This part of the data set asks which of 13 crystals that contain indium has a volume per atom of 25.574 Å³, within 0.700 Å³. The volume per atom is calculated for one candidate at a time with r2SCAN+D3(BJ) in VASP 6.6.1.

The search uses the mean atomic mass of each candidate, already known and given in this table.

\begin{tabular}{lrr}
\hline
candidate & structure & mean atomic mass (u) \\
\hline
In2PTe & Imma & 97.1 \\
InSbTe2S & R3m & 104.8 \\
In8Se5S3 & Cm & 88.1 \\
ZnIn2S4 & P6\_3mc & 60.5 \\
InB6N7 & Fmm2 & 19.8 \\
InAuF4 & Cmmm & 64.6 \\
Ga7InTe3Se5 & P3m1 & 86.3 \\
InBi2SbTe6 & Pm & 142.0 \\
GaInS2 & P6\_3mc & 62.2 \\
In4Se3S & P3m1 & 91.0 \\
Ga5InSe6 & Cm & 78.1 \\
Al3InAs4 & P-43m & 61.9 \\
InI3 & P2\_1/c & 123.9 \\
\hline
\end{tabular}

Earlier results for crystals that contain indium show that those with a higher mean atomic mass mostly have a larger volume per atom. This guides the choice of candidates.

The first candidate is InBi2SbTe6, and its volume per atom comes out as 33.546 Å³. Too high, so the next choice is InSbTe2S, whose mean atomic mass is lower (104.8 u). The result is 28.565 Å³. A linear estimate from the last two results places the target near a mean atomic mass of 82.5 u. The closest remaining candidate is Ga7InTe3Se5, at 86.3 u. It gives 27.238 Å³. Drawing a straight line through the last two points gives a mean atomic mass of roughly 63.1 u for the target, and the nearest remaining candidate, GaInS2 (62.2 u), yields 23.827 Å³. By a linear estimate from the last two results, the target corresponds to a mean atomic mass near 74.5 u. The closest remaining candidate is Ga5InSe6 (78.1 u), which yields 25.321 Å³. This crystal meets the target of 25.574 Å³, which ends the search.